## The maximum zone-centre phonon frequency without LO shift of ScAlN2 (R-3m) as the biaxial strain in the (11-20) plane is varied

We sought the biaxial strain in the (11-20) plane at which the maximum zone-centre phonon frequency without LO shift of ScAlN2 (R-3m) reaches 641.58 cm⁻¹, within 2.00 cm⁻¹. The maximum zone-centre phonon frequency without LO shift was calculated with PBE in VASP 6.6.1. Only -1, 0, +1 and +2 % are available as settings for the runs.

Starting at +1 %, we obtain 654.98 cm⁻¹.

The value is too high, and one run does not show which way to go. A run at +2 % gives 642.70 cm⁻¹.

The result is close enough to 641.58 cm⁻¹, so no further runs were needed.